### Selecting from crystals of space group Cm by mean nearest-neighbour distance

Among 15 crystals of space group Cm, we look for a mean nearest-neighbour distance of 2.55 Å, to within 0.03 Å, running PBE in VASP for one candidate after another.

Listed below: the known mean atomic mass of all candidates.

\begin{tabular}{lr}
\hline
candidate & mean atomic mass (u) \\
\hline
Nb2O5 & 38 \\
ZnCd2Te2S & 96 \\
Cd2TeS & 96 \\
Al2In3As2P3 & 64 \\
Si2GeSnC2 & 45 \\
SiGeSnN4 & 39 \\
Al4B4P7N & 24 \\
Si7Ge3Sn2 & 54 \\
AlGaO3 & 29 \\
Ga2In3Sb2P3 & 82 \\
Cs4Sb3AsP2 & 103 \\
Si4SnC5 & 29 \\
Al2GaIn3AsP5 & 58 \\
MgCoO2 & 29 \\
Lu2AlGaO6 & 54 \\
\hline
\end{tabular}

Guiding the choice is a trend from earlier results for crystals of space group Cm: those with a higher mean atomic mass mostly have a larger mean nearest-neighbour distance.

First up: MgCoO2, with a mean nearest-neighbour distance of 1.98 Å. Too low. Turning to a higher mean atomic mass, the next candidate is Al2In3As2P3 (64 u), which gives 2.46 Å. Since the result falls short of the target, Ga2In3Sb2P3 follows, with a higher mean atomic mass of 82 u, and yields 2.56 Å. This crystal is the one sought, matching 2.55 Å. The search ends after three runs.